The lattice parameter a of SiO2 (rutile) is to be brought to 4.172 Å, within 0.002 Å, by choosing the pressure. The calculations use VASP with PBEsol. Calculations can be done at 0, 2, 4 and 8 GPa and at no other setting.

A first calculation at 0 GPa yields 4.194 Å. It is known that pressure usually shortens the lattice parameters. With the current value too high, the search continues at 4 GPa, which yields 4.172 Å. With this value the target of 4.172 Å is met, and no further run is needed.